## Screening crystals of space group P4/nmm by maximum zone-centre phonon frequency without LO shift

The question is which of 10 crystals of space group P4/nmm has a maximum zone-centre phonon frequency without LO shift of 386.3 cm⁻¹, within 10.0 cm⁻¹. The maximum zone-centre phonon frequency without LO shift is calculated with PBE in CP2K, one candidate at a time.

Earlier calculations already give the mean nearest-neighbour distance of every candidate. They are listed below.

| candidate | mean nearest-neighbour distance (Å) |
|---|---|
| HfSiSe | 2.70 |
| PdSi | 2.48 |
| PtSi | 2.44 |
| NbSiAs | 2.62 |
| HfSiS | 2.60 |
| PdIrGe | 2.46 |
| WO3 | 1.82 |
| YClO | 2.53 |
| ScClO | 2.36 |
| LaPdBiSb | 3.04 |

For crystals of space group P4/nmm, earlier results show a lower maximum zone-centre phonon frequency without LO shift mostly in those with a larger mean nearest-neighbour distance. The search follows this.

1. I started with PdIrGe. Its maximum zone-centre phonon frequency without LO shift comes out as 268.9 cm⁻¹.
2. Too low. I moved to a smaller mean nearest-neighbour distance with PtSi (2.44 Å), which gives 381.3 cm⁻¹.

That meets the target of 386.3 cm⁻¹, and the search stops after two runs.